## Lattice parameter c of Ba2ZrSnO6 (P4/mmm) as a function of pressure

A series of CHGNet 0.3.0 calculations with the chgnet package was used to identify the pressure at which the lattice parameter c of Ba2ZrSnO6 (P4/mmm) comes to 4.247 Å, within 0.006 Å. Calculations are available only at the following settings: 0, 3, 6 and 12 GPa.

The first setting, 12 GPa, gives a value of 4.136 Å.

It is known that pressure usually shortens the lattice parameters. As the value so far was too low, the search moved to 3 GPa, where the result was 4.213 Å.

A linear estimate from the last two results places the target near −1.0 GPa. At the closest available setting, 0 GPa, we obtain 4.246 Å.

At 0 GPa, the result of 4.246 Å lies within the tolerance, and the search ends after three runs.